**Finding the share of Sn replaced by Pb that gives Cu2AuSn3 (Cm) the lattice parameter b I want**

To find the share of Sn replaced by Pb at which Cu2AuSn3 (Cm) has a lattice parameter b of 4.321 Å (within 0.002 Å), I ran a series of PBE calculations with the unnamed plane-wave code. The choice is restricted to 0, 5.56, 8.33 and 16.67 %, since those are the only settings at which runs can be made.

Starting at 0 %, the calculation yields 4.289 Å. The first run used the setting at the very end of the range, and its result was too low, so the search continued with the settings on the only side left, beginning with 8.33 %. It gave 4.304 Å. A linear estimate from the last two results points to roughly 17.8 %. Running at 16.67 %, the nearest setting to that, gives 4.322 Å. That is within the tolerance of the target, so the search stops here.